Screening cadmium-doped crystals by change in volume per atom

Sought is a crystal among 8 cadmium-doped crystals whose change in volume per atom lies within 0.100 % of 1.913 %. Calculations use SevenNet-0+D3(BJ) in SevenNet 0.13.0, one candidate after another. Given data: the distance to the site's neighbours of every candidate, taken from earlier calculations.

```
candidate  crystal structure                      defect  mean distance to neighbours (Å)
Ga5InP6                 Pmm2  Cd-doped, cell of 24 atoms                             2.51
Sc2TaNbO8                 P2  Cd-doped, cell of 24 atoms                             2.27
Bi2BrClO2               Imma  Cd-doped, cell of 24 atoms                             2.38
Ga2InP3                 P3m1  Cd-doped, cell of 24 atoms                             2.52
Al4GaSb5                Imm2  Cd-doped, cell of 30 atoms                             2.78
Sc2GaN3                P-3m1  Cd-doped, cell of 24 atoms                             2.31
NaGaS2                 I-42d  Cd-doped, cell of 32 atoms                             2.64
AlAgO2                  R-3m  Cd-doped, cell of 28 atoms                             2.23
```

Earlier results for cadmium-doped crystals show that those with a larger distance to the site's neighbours mostly have a smaller change in volume per atom. This guides the choice of the next candidate. The first candidate is Cd-doped Sc2TaNbO8, with a change in volume per atom of 3.324 %. Above the target: a larger distance to the site's neighbours is needed, and Cd-doped Ga5InP6, at 2.51 Å, gives 2.221 %. The result lies above the target, so Cd-doped Ga2InP3, whose distance to the site's neighbours is larger at 2.52 Å, is tried. It gives 1.960 %. That matches the target of 1.913 %, and the search stops after three runs.